Calculations with PBE+D3(BJ) in the unnamed plane-wave code were made, one candidate at a time, to find which of 10 crystals of space group Cm that contain chlorine reached a volume per atom of 28.2 Å³, within 0.4 Å³. For all candidates, the mean atomic mass had already been established. It is listed below.

| candidate | mean atomic mass (u) |
|---|---|
| Zr2CdHgP3Cl3 | 69.5 |
| CdBrCl | 75.9 |
| BiSbCl | 122.1 |
| Cd3Br5Cl | 85.8 |
| VBrCl | 55.4 |
| Ta2Br5Cl3 | 86.8 |
| SnTeICl | 102.2 |
| SnSeICl | 90.0 |
| Nb2Br7Cl | 78.1 |
| Nb2Br5Cl3 | 69.2 |

Previous results for crystals of space group Cm that contain chlorine indicated that the mean atomic mass and the volume per atom mostly rose together, with a higher mean atomic mass usually meaning a larger volume per atom. This informed the selection.

The first candidate was SnTeICl, whose volume per atom came out as 35.0 Å³. The value exceeded the target, and Zr2CdHgP3Cl3, whose mean atomic mass of 69.5 u was lower, was calculated next. It gave 22.6 Å³. From the last two results, a straight line suggested a mean atomic mass of about 84.3 u. Among those left, Cd3Br5Cl was nearest at 85.8 u, and its result was 28.5 Å³. This crystal met the target within the tolerance, which concluded the search after three runs.